# Density of W3Mo5N8 (P3m1) as a function of pressure

For W3Mo5N8 (P3m1), the aim is a density of 12.10 g/cm³ within 0.01 g/cm³, reached by varying the pressure. The runs use MACE-MPA-0 in MACE 0.3.16. Runs can be carried out at 0, 2, 4 and 6 GPa, and at no other setting.

A first calculation at 2 GPa yields 12.00 g/cm³.

It is known that pressure raises the density. As the result so far is too low, the search moves to 4 GPa, where the value is 12.05 g/cm³.

By a linear estimate through the last two points, the target lies at about 6.0 GPa. The next run therefore uses 6 GPa and gives 12.10 g/cm³.

The result therefore matches the target of 12.10 g/cm³ within the tolerance, and no further runs are needed.